The question is which strain along [100] under uniaxial stress brings the density of SiGe3Sn2N8 (C2/m) to 6.508 g/cm³, with a tolerance of 0.005 g/cm³. It is answered with PBEsol calculations in Quantum ESPRESSO 7.5. Only the following settings can be computed: -0.8, 0, +0.8 and +1.6 %.

The initial run is at 0 %. It gives 6.571 g/cm³.

The last result is too high. Given that stretching a crystal usually lowers its density, the search moves to +1.6 %. This setting yields 6.508 g/cm³.

The value falls inside the tolerance, which ends the search.